**Looking for a target ionisation energy among films with (11-20) faces**

The question here is which of 9 films with (11-20) faces has an ionisation energy of 4.9 eV, within 0.1 eV. We calculate the ionisation energy for one candidate at a time with RPBE in Quantum ESPRESSO 7.5. The crystal structures had been relaxed with PBE before these calculations.

Here is the band gap of each candidate, taken from earlier calculations.

```
candidate,crystal structure,film,band gap (eV)
InBP2(11-20),R3m,7.4 Å,0.638
Ge2PbTe3(11-20),–,"13 Å, Pb at the surface",0.557
HfSiC2(11-20),R3m,9.9 Å,0.813
Si3C(11-20),P3m1,3.4 Å,0.187
CdS(11-20),wurtzite,10.5 Å,1.827
Ge2SnTe3(11-20),–,"13 Å, Sn at the surface",0.239
CdGe2Te3(11-20),–,"13 Å, Cd at the surface",0.498
GeTe(11-20),–,"13 Å, Ge at the surface",0.694
Mg2PCl(11-20),P3m1,11.9 Å,1.717
```

For films with (11-20) faces, earlier results suggest that the band gap and the ionisation energy tend to rise together: a larger band gap mostly means a higher ionisation energy. That guides which candidate to try.

1. The first candidate is CdS(11-20), and its ionisation energy comes out as 6.0 eV.
2. To bring the value down, we choose a crystal with a smaller band gap, namely HfSiC2(11-20) (0.813 eV). The result is 3.6 eV.
3. Too low, so the next candidate should have a larger band gap. We take Mg2PCl(11-20) (1.717 eV) and get 4.9 eV.

This is close enough to the target of 4.9 eV, so the search ends with this crystal after three runs.